This search covers 12 crystals of space group P-6m2. We seek a bulk modulus of 121.3 GPa within 8.0 GPa. Each candidate is calculated in turn with PET-OMat-S in UPET 0.3.1.

The table lists the mean nearest-neighbour distance of each candidate, taken from earlier calculations.

```
candidate    mean nearest-neighbour distance (Å)
MgMn6Ga3As3                                 2.55
Y2Sc2Si3                                    2.65
NbRu4MoC6                                   2.16
TaNbCo12Mo2                                 2.50
NiRh5                                       2.64
TiCo6Si2Ge4                                 2.41
La2AlGaNi8                                  2.53
Na6BiP                                      2.98
Ni3Ge2                                      2.37
TiNbInC                                     2.38
LiLaAg                                      2.97
Mn6AlSn                                     2.55
```

Earlier results for crystals of space group P-6m2 show that a larger mean nearest-neighbour distance mostly goes with a lower bulk modulus. This guides the choice. The search begins with NbRu4MoC6, which gives 316.4 GPa. This is too high, so a crystal with a larger mean nearest-neighbour distance is next: Y2Sc2Si3, with 2.65 Å. It gives 60.7 GPa. Linear estimate: a mean nearest-neighbour distance of about 2.53 Å. Nearest remaining candidate: La2AlGaNi8, at 2.53 Å. Result: 124.9 GPa. This crystal matches the target of 121.3 GPa. No further candidates are needed.